The exercise asked which of 11 crystals of three elements had a Debye temperature of 586.3 K, within 20.0 K. The Debye temperature was calculated with rVV10 in VASP 6.6.1, one candidate at a time.

We already had the mean atomic mass for all candidates, as shown in the table.

```
candidate         structure  mean atomic mass (u)
Ge4SeS3                 R3m                    58
BaSiO3     cubic perovskite                    43
HfPbO3     cubic perovskite                    87
Mg3BN3               P4/mmm                    18
GeSnS2               P4/mmm                    64
PbZrO3     cubic perovskite                    69
PdSeS                P2_1/c                    72
SnPbO3     cubic perovskite                    75
GeSnTe2              P4/mmm                   112
BaTiO3     cubic perovskite                    47
GeSnSe2              P4/mmm                    87
```

Among crystals of three elements, earlier results showed that the Debye temperature was mostly lower where the mean atomic mass was higher. The search followed this trend. For the first candidate, Ge4SeS3, the calculation gave 272.8 K. The last value fell short of the target, so Mg3BN3, with its lower mean atomic mass of 18 u, was calculated next, giving 671.9 K. The last value exceeded the target, so BaSiO3, with its higher mean atomic mass of 43 u, was calculated next, giving 634.5 K. Since the last result was too high, a candidate with a higher mean atomic mass was taken. For BaTiO3 (47 u), 598.2 K was obtained. This crystal fell within the tolerance, so the search was complete after four runs.